We searched for the biaxial strain in the (001) plane at which Mg3ZnO4 (Cmmm) had a mean nearest-neighbour distance of 2.04 Å, allowing a deviation of 0.01 Å. All runs used PBEsol in VASP. We restricted ourselves to -3, -2, -1 and 0 %, because no calculations could be carried out at any other setting.

As a starting point we chose 0 %. The result was 2.10 Å. At this point the value was too high. We knew that stretching a crystal usually moves its atoms apart, so we chose -2 % as the next setting, on the side that this pointed to. It gave 2.07 Å.

Still short of the target, we kept going in the same direction to -3 %. The result was 2.04 Å. That was close enough, and the search ended here.